Matching a wanted ionisation energy among films that contain zinc

One by one, 8 films that contain zinc can be calculated with rSCAN in GPAW. The question is which of them has an ionisation energy of 5.327 eV, within 0.040 eV. The structures themselves come from an earlier relaxation with PBEsol. The following table lists the band gap of the candidates, known from earlier calculations.

| candidate | crystal structure | film | band gap (eV) |
|---|---|---|---|
| Zn3Te2S(11-20) | P3m1 | 4.1 Å | 3.0 |
| ZnHgSeS(11-20) | P3m1 | 8.0 Å | 1.7 |
| ZnSnAs2(110) | I-42d | 8.3 Å | 0.6 |
| Zn5Si5Te2C5S3(11-20) | – | 8 Å, Te at the surface | 0.8 |
| Zn3Se2S(100) | Cmc2_1 | 11.7 Å | 2.7 |
| ZnO(001) | rock salt | 10.7 Å | 1.4 |
| ZnHgTeSe(11-20) | P3m1 | 4.3 Å | 2.3 |
| ZnSiCS(11-20) | – | 8 Å, S at the surface | 1.0 |

Among films that contain zinc, a larger band gap has mostly gone with a higher ionisation energy in earlier results, and the search uses this to pick candidates. We begin with Zn3Se2S(100). Its ionisation energy comes out as 6.247 eV. The value is above the target, so the next choice is ZnSiCS(11-20), with a smaller band gap of 1.0 eV, and it gives 5.002 eV. A straight line through the last two results puts the target at a band gap of about 1.4 eV. Of the crystals left, ZnO(001) comes nearest, at 1.4 eV, and gives 5.330 eV. This crystal meets the target, and the search stops here.